For KMoS2 (P-1), we ask which strain along [100] under uniaxial stress gives a minimum direct gap of 1.09 eV, with a tolerance of 0.01 eV, and answer it with SCAN runs in VASP 6.6.1. All structures had been relaxed with PBEsol before these calculations. Runs can be performed at -2, -1, 0, +1 and +2 %, but not at any intermediate setting.

Our first run is at 0 % and gives 1.03 eV. That is below the target. A second run, at −2 %, gives 1.09 eV and shows the direction. That result meets the target of 1.09 eV within the tolerance, and we stop after two runs.